From a pool of 10 crystals that contain potassium, one candidate at a time is calculated with PBEsol in the unnamed code, with the goal of finding an effective hole mass of 0.949 mₑ to within 0.050 mₑ. The candidates are listed below together with their minimum direct gap, as obtained in earlier calculations.

```
candidate             minimum direct gap (eV)
KLiTa2O6 (R32)                            2.6
KLaHf2O6 (Amm2)                           3.7
KAgSiO3 (C2/c)                            1.6
K2La2Si3O10 (I4/mmm)                      3.4
K2Ag2SiGeO6 (C2)                          1.4
RbKAs2F12 (P-1)                           5.3
CsKTl2O2 (P-1)                            1.4
KInS2 (I4/mcm)                            2.2
KScZr2O6 (Amm2)                           3.8
KTl2AsO4 (I-42m)                          0.9
```

For crystals that contain potassium, earlier data suggest that the effective hole mass is mostly larger where the minimum direct gap is larger, which is used to direct the search. The search starts with K2La2Si3O10, yielding 1.346 mₑ. Since the result lies above the target, the next candidate should have a smaller minimum direct gap. The choice is KInS2 (2.2 eV), giving 0.978 mₑ. Agreement with 0.949 mₑ is achieved within the tolerance, identifying this crystal as the one sought.